## Finding the share of O replaced by N that sets the volume per atom of VO (rock salt)

For VO (rock salt), the share of O replaced by N is adjusted until the volume per atom comes to 8.38 Å³, within 0.01 Å³. The volume per atom is calculated with LDA in the unnamed code. Runs are available only at 0, 50, 75 and 100 %.

At 100 %, the first run gives 8.25 Å³. The starting setting was the most extreme one available. Its value fell short of the target. Settings on the far side do not exist, so the search moved the other way. With 75 %, the value is 8.32 Å³. A straight line through the last two runs reaches the target at about 54 %. The nearest available setting is 50 %. It gives 8.38 Å³. No further runs are needed. The tolerance is met.